**Finding the biaxial strain in the (001) plane that gives HfTiO4 (Cmmm) the wanted density**

At which biaxial strain in the (001) plane does the density of HfTiO4 (Cmmm) reach 7.27 g/cm³, within 0.02 g/cm³? I answer this question with LDA calculations in VASP 6.6.1. I can only run the calculation at the following settings: -1.6, -0.8, 0, +0.8 and +1.6 %.

My first run is at −1.6 %. The result is 7.40 g/cm³. My result is too high at this point. Since stretching a crystal usually lowers its density, the next setting should be 0 %. It gives 7.24 g/cm³. With the target caught between −1.6 % and 0 %, the next run is at −0.8 %, which gives 7.32 g/cm³. The search ends without a match. −0.8 % and 0 % are neighbouring settings whose results bracket 7.27 g/cm³, yet both miss the tolerance. I report 0 % as the closest, at 7.24 g/cm³, and a linear interpolation puts the target near −0.30 %.